The task is to find the strain along [110] under uniaxial stress at which HfO2 (P4_2/nmc) has a mean nearest-neighbour distance of 2.0655 Å, to within 0.0006 Å. Each run uses PET-OMat-S in UPET. Runs can only be done at -1, 0, +1 and +2 %. Nothing in between is available.

The search begins at 0 %, with a result of 2.0604 Å. The value so far is too low. Since stretching a crystal usually moves its atoms apart, the next run moves to +1 %, which gives 2.0638 Å.

Not far enough yet, so the search moves on to +2 %, which gives 2.0670 Å. The target lies between the results for +1 % and +2 %, two neighbouring settings, but neither result is within the tolerance. The closest is +2 %, with 2.0670 Å. A straight line between the two results reaches 2.0655 Å at about +1.5 %.